The goal is to find the biaxial strain in the (001) plane at which the Fermi velocity for YNiC2 (Amm2) comes to 3.42 ×10⁵ m/s, within 0.01 ×10⁵ m/s. I ran LDA calculations in CP2K 2026.2 at several settings. We can only run at -3, -2, -1 and 0 %, which means the closest match among those is the best we can report.

Starting at 0 %, the result is 3.52 ×10⁵ m/s. Since the first run used an extreme setting and its value was too high, the search can only move one way from there. The next run, with −2 %, gave 3.34 ×10⁵ m/s.

From the last two runs, a linear estimate gives about −1.1 %. The next run is at −1 %, the closest setting available, and it gives 3.42 ×10⁵ m/s. That sits within the tolerance of the target, so no further runs are needed. Total: three runs.